### Which shear strain between [110] and [001] gives CoSi2 (fluorite) the right Fermi velocity

So, for CoSi2 (fluorite): which shear strain between [110] and [001] brings its Fermi velocity to 7.25 ×10⁵ m/s, to within 0.02 ×10⁵ m/s? We'll work it out with PBEsol, using FLEUR MaX-R8.1. All structures had already been relaxed with PBE before these calculations. We can only run it at 0, +2.25, +4.5 and +6.75 %, so those are the settings to pick from.

The first run, at 0 %, gives 7.38 ×10⁵ m/s. Here the first run already used the outermost setting and landed too high. With only one side left to try, we take +4.5 %, and the result is 7.12 ×10⁵ m/s. A straight line through the last two runs hits the target at about +2.2 %. The nearest setting we can use is +2.25 %, which gives 7.26 ×10⁵ m/s. This result meets the target within the tolerance, and with three runs made, we're finished.

For reference, this is the full list of runs, kept in the order we ran them.

```
strain (%)  mean Fermi velocity (×10⁵ m/s)
0                                     7.38
4.5                                   7.12
2.25                                  7.26
```